## Tuning the uniaxial stress of Cd6TeSe2S3 (P31m) by strain along [1-100] under uniaxial stress

At which strain along [1-100] under uniaxial stress does the uniaxial stress of Cd6TeSe2S3 (P31m) reach −1.1 GPa, within 0.1 GPa? Calculations with PET-OMAD-S in UPET answer this. The data set covers -3, -1.5, +1.5 and +3 % and no other settings.

At +1.5 %, the first run gives 0.6 GPa. The current value is too high. The next setting is −3 %, because more stretching needs more tensile stress. The result is −1.4 GPa. The runs at −3 % and +1.5 % are on either side of the target. A run at −1.5 % in between gives −0.7 GPa. There is no setting within the tolerance. The target, −1.1 GPa, lies between the results for −3 % and −1.5 %. No other setting falls between these two. Of the two, −3 % is closer, with −1.4 GPa. A linear estimate for the target is about −2.4 %.